There are 8 crystals of space group P3m1. We need one with a Young's modulus of 49.0 GPa within 1.0 GPa. Each candidate is run separately with GFN1-xTB in tblite.

Earlier runs already give the volume per atom for all candidates. See the table.

```json
[
  {"candidate": "Si5Ge3PbC3", "volume per atom (Å³)": 17.71},
  {"candidate": "Ga2InAs3", "volume per atom (Å³)": 24.55},
  {"candidate": "Si4Ge7Sn", "volume per atom (Å³)": 24.12},
  {"candidate": "Al2GaP3", "volume per atom (Å³)": 21.77},
  {"candidate": "WMoSe2S2", "volume per atom (Å³)": 18.27},
  {"candidate": "Ga3InAsP3", "volume per atom (Å³)": 23.38},
  {"candidate": "AlGa4InAs6", "volume per atom (Å³)": 23.71},
  {"candidate": "SiGe3Sn2", "volume per atom (Å³)": 26.36}
]
```

Earlier results for crystals of space group P3m1 show that a larger volume per atom mostly goes with a lower Young's modulus. This guides the choice. Run 1 is Al2GaP3. The Young's modulus comes out at 92.1 GPa. Above target. Next candidate: SiGe3Sn2, whose volume per atom is larger at 26.36 Å³. Result: 49.4 GPa. This is the crystal that was looked for. The search ends after two runs.